For AlGaSbP (P3m1), the biaxial strain in the (0001) plane giving a mean nearest-neighbour distance of 2.458 Å within 0.001 Å is sought by calculation (PET-OMAD-S, UPET 0.3.1). Settings that can be run are limited to 0, +1, +2 and +3 %.

Starting at 0 %, the result is 2.450 Å. Value too low at this point. Because stretching a crystal usually moves its atoms apart, the correction points toward +2 %. Run at +2 %: 2.466 Å. A straight line through the last two runs reaches the target at about +1.0 %. Nearest available setting +1 %: 2.458 Å. That meets the target 2.458 Å within tolerance. Search stopped after three runs.

For reference, the full sequence of runs is tabulated below.

| strain (%) | mean nearest-neighbour distance (Å) |
|---|---|
| 0 | 2.450 |
| 2 | 2.466 |
| 1 | 2.458 |